## Finding a wanted surface energy among films that contain cadmium

In this section I look among 9 films that contain cadmium for one whose surface energy is 0.554 J/m², to within 0.020 J/m². Each candidate was calculated in turn with LDA, using CP2K 2026.2. Earlier calculations provide the mean nearest-neighbour distance of every candidate, and I collect them here.

```
candidate        crystal structure    film  mean nearest-neighbour distance (Å)
CdZnS2(11-20)                  R3m   5.9 Å                                2.330
CdGeO3(11-20)                 R-3c   5.3 Å                                1.897
CdCN2(10-10)                  R-3m   4.1 Å                                1.467
ZnCdTe2(11-20)                P3m1   8.8 Å                                2.623
Cd2TeSe(11-20)                P3m1   8.9 Å                                2.625
CdS(10-10)               NiAs type   6.6 Å                                2.646
ZnCd4Se2S3(100)               Imm2   6.2 Å                                2.417
CdBiS2Cl(001)                 Pnma  18.8 Å                                2.560
CdPbSeS(11-20)                 R3m   6.0 Å                                2.528
```

For films that contain cadmium, previous results indicate that the surface energy is mostly lower when the mean nearest-neighbour distance is larger. This tells me which candidate to take next.

I began with CdPbSeS(11-20), for which the surface energy comes out as 0.471 J/m². Too low. The next choice is therefore ZnCd4Se2S3(100), with a smaller mean nearest-neighbour distance of 2.417 Å. Its result is 0.516 J/m². The straight line through the previous two points meets the target at a mean nearest-neighbour distance near 2.323 Å. I chose CdZnS2(11-20), at 2.330 Å, as the nearest remaining candidate and found 0.542 J/m². I stop here, since this crystal meets the target of 0.554 J/m².